Adjusting biaxial strain in the (001) plane to reach a target volume per atom in Sc6AlHgC2 (P4/mmm)

Target: a volume per atom of 18.34 Å³ for Sc6AlHgC2 (P4/mmm), within 0.03 Å³. Setting varied: biaxial strain in the (001) plane. Method: PET-OMat-S in UPET. For this question, the choice is limited to -2.25, -1.5, -0.75 and 0 %, since those are the only settings at which runs are possible.

The first run, at -1.5 %, gives 18.12 Å³. The current value is too low, and stretching a crystal usually gives it more volume. This points to 0 % as the next setting. The run gives 18.53 Å³.

From a linear estimate through the last two points, the target should be reached at roughly -0.70 %. Running at the nearest setting, -0.75 %, gives 18.32 Å³. That meets the target within the tolerance, which ends the search after three runs.